The task is to find the biaxial strain in the (11-20) plane at which ZnSnO3 (R3c) has a volume per atom of 11.98 Å³, to within 0.02 Å³. Calculations with BEEF-vdW, run in VASP, are used for this. Calculations are available only at the following settings: -0.75, 0, +0.75 and +1.5 %.

We begin at +1.5 %, which yields 12.09 Å³.
Result so far: too high. Physical basis for the next step: stretching a crystal usually gives it more volume. Next setting: +0.75 %, giving 11.98 Å³.
Since this value is within the tolerance, no further run is needed. In total, the search took two runs.